# Finding the strain along [100] under uniaxial stress at which Nb3AsP2 (Imm2) has the desired mean nearest-neighbour distance

This search concerns Nb3AsP2 (Imm2): which strain along [100] under uniaxial stress brings its mean nearest-neighbour distance to 2.5587 Å, within 0.0004 Å? Each run is a calculation with PBE in VASP. Runs may be made at -2, -1, 0, +1 and +2 %. No other settings are possible.

The search begins at 0 %, with a result of 2.5598 Å. It is known that stretching a crystal usually moves its atoms apart. With the current value too high, this points to -2 % as the next setting, which gives 2.5564 Å.

Drawing a straight line through the last two results places the target at about -0.6 %. The run is made at -1 %, the nearest setting, and gives 2.5578 Å. Since -1 % and 0 % are neighbours among the available settings and bracket the target of 2.5587 Å without either meeting the tolerance, no suitable setting exists. The better of the pair is -1 %, which gives 2.5578 Å. A linear fit between the two results puts the crossing at about -0.5 %.

The following table gives every run described so far, in order of execution.

```
strain (%)  mean nearest-neighbour distance (Å)
0                                        2.5598
-2                                       2.5564
-1                                       2.5578
```